Using SevenNet-0 in SevenNet, we look through 8 crystals that contain yttrium one by one for a transverse speed of sound of 2.702 km/s, within 0.050 km/s.

Below, each candidate is listed with its known mean atomic mass.

```
candidate     structure  mean atomic mass (u)
Y2Si2O7           Fd-3m                    31
YGa3N4            Pm-3m                    44
LaGdY10              Cm                    99
YGaIn2O6             R3                    48
Y4TaNb2SbO16         C2                    46
YAlO3               R-3                    33
Y2ScAlO6          P-6m2                    35
YTaO4              P2_1                    56
```

Earlier results for crystals that contain yttrium show that those with a higher mean atomic mass mostly have a lower transverse speed of sound, which guides the choice.

A first calculation, for Y2ScAlO6, yields a transverse speed of sound of 3.866 km/s. The result is too high. Choosing a higher mean atomic mass, we take YTaO4, whose mean atomic mass is 56 u, and get 3.116 km/s. Since the value is too high, a crystal with a higher mean atomic mass comes next. That is LaGdY10, at 99 u, and it yields 1.006 km/s. The search has ended without a match. Going by the results so far and the rule that guided the search, the crystal we are after should have a mean atomic mass between 56 u and 99 u, but none of the untried candidates falls in that range. The nearest result was for YTaO4, at 3.116 km/s.